Finding the pressure that gives HfPbCO (P3m1) a chosen lattice parameter a

At which pressure does the lattice parameter a of HfPbCO (P3m1) come to 3.5714 Å, within 0.0050 Å? Calculations with rev-vdW-DF2 in CP2K 2026.2 answer this. Runs are available only at the following settings: 0, 1.5, 3 and 6 GPa.

The first calculation is done at 0 GPa and comes out at 3.6185 Å. The value so far is too high. Since pressure usually shortens the lattice parameters, the next setting to try is 1.5 GPa, and it gives 3.5928 Å.

A linear estimate based on the last two runs suggests 2.7 GPa. Since 3 GPa is the nearest setting available, that is where the next run goes. It gives 3.5682 Å. This is close enough to 3.5714 Å, so no further runs are needed.